Search among crystals that contain antimony for a specified elastic constant C44

From a set of 9 crystals that contain antimony, a crystal with an elastic constant C44 of 13 GPa (tolerance 1 GPa) is sought. The calculations are carried out with PBE+D3(BJ) in GPAW 26.7.0, for one candidate at a time. Earlier calculations provide the formation energy for every candidate, as given in the following table.

```
candidate         formation energy (eV/atom)
BiSbTe3 (R3m)                        -0.1710
Sb2S3 (R-3m)                         -0.3510
InSbSe3 (R3m)                        -0.3946
BiSbSe3 (R3m)                        -0.3290
InSbTeSe2 (R3m)                      -0.2970
Sb2I3Cl3 (P31m)                      -0.8080
Be2SbI (P3m1)                         0.0845
Al3SbAs2 (I-4m2)                     -0.2775
SbAsTeSe2 (R3m)                      -0.1177
```

Among crystals that contain antimony, earlier results indicate that a higher formation energy mostly goes with a higher elastic constant C44. The choice of candidates follows this trend. Calculated first, Sb2I3Cl3 gives an elastic constant C44 of 3 GPa. Too low. The search turns to InSbSe3, whose formation energy of -0.3946 eV/atom is higher, and finds 13 GPa. This lies within the tolerance around the target of 13 GPa, so this crystal is the one sought. The search required two runs.